The biaxial strain in the (001) plane at which the band gap of AlGa2As3 (Imm2) attains 0.51 eV, to within 0.02 eV, is to be determined. For this purpose, calculations are carried out with LDA using Quantum ESPRESSO. The geometries had been obtained in advance by relaxation with PBEsol. The settings open to calculation are restricted to -0.8, 0, +0.8 and +1.6 %.

A value of 0.66 eV results from the first run, at 0 %. This exceeds the target, but one run alone does not reveal how the value responds to the setting. A second run at -0.8 % gives 0.69 eV.

The value moved away from the target. A run on the other side, at +0.8 %, follows and yields 0.55 eV. A straight line through the last two runs reaches the target at about +1.26 %. The nearest available setting is +1.6 %, which gives 0.44 eV. Neither +0.8 % nor +1.6 % gives a result within the tolerance, even though these two neighbouring settings bracket the target of 0.51 eV. The closer of the two is +0.8 %, with 0.55 eV. By linear interpolation, the target would be met at about +1.09 %.